Search over strain along [0001] under uniaxial stress for a target volume per atom in KNbS3 (R3m)

For KNbS3 (R3m), we searched for the strain along [0001] under uniaxial stress at which the volume per atom equals 23.989 Å³ to within 0.020 Å³, using PBE as implemented in GPAW. The setting can take only the values -1.5, -0.75, 0, +0.75 and +1.5 %, and no other values were available for the calculations.

The first run, at 0 %, gives 24.086 Å³.

Our value is too high. We know that stretching a crystal usually gives it more volume, so the next setting to try is -0.75 %, and it yields 23.987 Å³. This value is close enough to the target of 23.989 Å³, and no further runs are needed.